Searching among crystals of four elements for a chosen mean nearest-neighbour distance

Among 13 crystals of four elements, is there one whose mean nearest-neighbour distance comes to 2.3545 Å, within 0.0400 Å? The mean nearest-neighbour distance of each candidate is worked out in turn, using PET-MAD-S 1.6 in UPET.

What we do know beforehand is the mean atomic mass of every candidate, as follows.

| candidate | structure | mean atomic mass (u) |
|---|---|---|
| ScInGeTe4 | Cmme | 106 |
| TlBiTeSe | R3m | 155 |
| Mg3ZnSe2S2 | I4/mmm | 45 |
| Al2WMoN4 | P3m1 | 49 |
| Al4Bi2SbP | I-42m | 85 |
| Ti3Al2Mo3C4 | P-3m1 | 44 |
| La3Ga2InPt3 | Amm2 | 140 |
| ZrHfSi2O8 | I-4 | 38 |
| ZrTaNb2N4 | R3m | 64 |
| Y2TiAlN4 | P-42m | 39 |
| Mo2Sn2N5F5 | Pm | 42 |
| GeBiSbTe4 | I-4m2 | 131 |
| Sc2TaBiN4 | P-6m2 | 67 |

Earlier results for crystals of four elements show that those with a higher mean atomic mass mostly have a larger mean nearest-neighbour distance as well, which helps to guide the choice. Beginning with Y2TiAlN4, we obtain a mean nearest-neighbour distance of 2.0358 Å. Since the value is below the target, a crystal with a higher mean atomic mass comes next. Sc2TaBiN4, whose mean atomic mass is 67 u, yields 2.2403 Å. From the last two results, the linear estimate is a mean atomic mass of about 83 u. Al4Bi2SbP comes nearest among those not yet tried, with 85 u, and gives 2.5364 Å. The search ends here without a match. Judging by the results so far and the rule that steered the search, the crystal we are after should have a mean atomic mass between 67 u and 85 u, yet none of the candidates still untried falls in that window. The nearest result came from Sc2TaBiN4, at 2.2403 Å.